For Al2Ga4As3P3 (P1), the volume per atom is to be brought to 22.235 Å³ within 0.020 Å³ by choosing the strain along [010] under uniaxial stress. Runs use GFN1-xTB in tblite 0.8.0. The choice is restricted to -3, -2, -1 and 0 %.

The first run, at 0 %, gives 22.553 Å³. So far the result is too high. It is known that stretching a crystal usually gives it more volume. The search therefore moves to −1 %, which gives 22.453 Å³. A straight line through the two latest points meets the target at roughly −3.2 %. Next is −3 %, the nearest available, giving 22.239 Å³. The result is within the tolerance. The search is complete after three runs.